For CdS (zinc blende), the aim is to find the thickness of a film with (110) faces at which the band gap comes to 3.158 eV within 0.040 eV. Calculations with GLLB-SC, carried out in GPAW, settle the matter. All structures had first been relaxed with PBEsol, and the present calculations were carried out on these relaxed structures. At our disposal are runs at the settings 4.2, 6.2, 8.3 and 10.4 Å and at no others, and it is within this set that the answer has to be found.

We begin at 4.2 Å, where the calculation gives 3.799 eV. The search began at an end of the available settings, where the result proved too high. With every remaining option on the opposite side, the natural next step was 8.3 Å, and it produced 3.181 eV. That is close enough to 3.158 eV, so no further run is needed.